**The volume per atom of Sc2InN3 (I4/mmm) as a function of biaxial strain in the (001) plane: locating the target**

We want the biaxial strain in the (001) plane at which the volume per atom of Sc2InN3 (I4/mmm) comes to 11.932 Å³, give or take 0.020 Å³, and we are finding it with r2SCAN+rVV10 in VASP 6.6.1. Only -0.75, 0, +0.75 and +1.5 % are open to us as settings for the runs.

We started at +1.5 % and got 12.057 Å³.

Our current value is too high, and stretching a crystal usually gives it more volume. That tells us which side to search, so the next setting was 0 %, giving 11.828 Å³.

A straight line through the last two runs reaches the target at about +0.68 %. The nearest setting we can use is +0.75 %, which gives 11.942 Å³.

With that inside the tolerance, we can stop. The search used three runs altogether.